## Crystals of three elements with a prescribed volume per atom

Which of 9 crystals of three elements has a volume per atom of 20.22 Å³, within 0.50 Å³? Candidates are calculated one after another with HSE06+D3 in VASP.

Each candidate's mean atomic mass, known beforehand, is given in the following table.

```
candidate          mean atomic mass (u)
V2Pd3S8 (P-3m1)                   52.12
ZrTiS4 (C2/m)                     44.56
Mg2Al2Se5 (P-3m1)                 55.27
InSbSe (Pm)                      105.18
H27SeC17 (P-1)                     6.90
MgSc2Se4 (R-3m)                   61.44
ScSiTe3 (P-31m)                   91.17
HfTiS6 (Pm)                       52.34
ZrSn3Se8 (P-3m1)                  89.93
```

The choice is guided by earlier results for crystals of three elements: those with a higher mean atomic mass mostly have a larger volume per atom. Starting with V2Pd3S8 gives 23.39 Å³. With the result too high, ZrTiS4 is chosen for its lower mean atomic mass of 44.56 u. It returns 21.34 Å³. Too high a value calls for a lower mean atomic mass. The candidate H27SeC17, with 6.90 u, is calculated next and gives 8.35 Å³. After three runs, the search ends without a match. The guiding rule and the values obtained place the mean atomic mass of the wanted crystal between 6.90 u and 44.56 u, yet no candidate left untried has a value in this interval. Closest was ZrTiS4, with 21.34 Å³.